**Finding the strain along [001] under uniaxial stress that gives Zr4Hf3Sn (Pmm2) a target density**

A density of 9.28 g/cm³, within 0.01 g/cm³, is targeted for Zr4Hf3Sn (Pmm2) by varying the strain along [001] under uniaxial stress. All runs were made in MACE 0.3.16 with MACE-MPA-0. Calculations can be carried out at 0, +1.5, +3 and +4.5 % only.

The first run, at 0 %, gives 9.33 g/cm³. The value so far is too high. Since stretching a crystal usually lowers its density, the next run uses +3 %, which gives 9.23 g/cm³. The linear estimate based on the last two points is about +1.5 %. Since +1.5 % is the nearest setting that can be used, it was run next and yields 9.28 g/cm³. The result is close enough to the target of 9.28 g/cm³, and three runs were needed in total.